Mn2HgIr4Ge (R-3m): finding the biaxial strain in the (0001) plane that gives the wanted maximum atomic spin moment

We want the maximum atomic spin moment of Mn2HgIr4Ge (R-3m) to be 3.38 μB, give or take 0.01 μB. The setting we change is the biaxial strain in the (0001) plane. Each run is an LDA calculation in VASP 6.6.1. The crystal structures were relaxed beforehand with a different method, PBE. Only a fixed set of settings can be run: -3, -1.5, 0, +1.5 and +3 %.

At 0 %, the first run gives 3.31 μB.
We are below the target, but one run gives no direction. The second run, at +3 %, gives 3.38 μB.
That falls within the tolerance. We are done after two runs.